At which biaxial strain in the (001) plane does the volume per atom of SrSbSe2F (P4/nmm) come to 23.418 Å³, within 0.060 Å³? Calculations with PBE+D3(BJ) in VASP answer this. Runs are available only at the following settings: -2.4, -1.2, 0, +1.2 and +2.4 %.

The first calculation is done at 0 % and comes out at 23.705 Å³. Going to -2.4 % is the natural next step, because the value is too high and stretching a crystal usually gives it more volume. The run at -2.4 % gives 23.056 Å³. A straight line through the last two runs reaches the target at about -1.1 %. The nearest available setting is -1.2 %, which gives 23.383 Å³. That is within the tolerance of the target, so the search ends after three runs in total.